## A target electronic permittivity among crystals that contain strontium

We searched 12 crystals that contain strontium for an electronic permittivity of 4.08 within 0.04, calculating one candidate at a time with PBEsol in the unnamed plane-wave code.

Below are the band gaps of the candidates, as found in earlier calculations.

| candidate | band gap (eV) |
|---|---|
| Sr3ZrSn2O9 (Pmm2) | 1.954 |
| BaSr3O8 (Immm) | 2.572 |
| SrBiSbO6 (P312) | 1.761 |
| BaSr3CaO5 (Cm) | 2.502 |
| Ba3SrO4 (Pm-3m) | 1.954 |
| Ba4SrO5 (I4/m) | 1.984 |
| BaSrO2 (P4/mmm) | 2.037 |
| SrO (rock salt) | 3.196 |
| Sr2HfGeO6 (Fm-3m) | 4.565 |
| Sr2SiGeO6 (Fm-3m) | 1.353 |
| SrCu4PbO4 (I-4m2) | 1.325 |
| Sr2CdSe2F2 (P-4m2) | 1.897 |

Among crystals that contain strontium, a larger band gap has mostly gone with a lower electronic permittivity in earlier results. The choice follows this.

1. First up is Sr3ZrSn2O9: 4.40.
2. Above the target, hence BaSrO2 next, whose band gap of 2.037 eV is larger. Result: 4.09.

The result is within tolerance, so this is the crystal sought, and the search ends after two runs.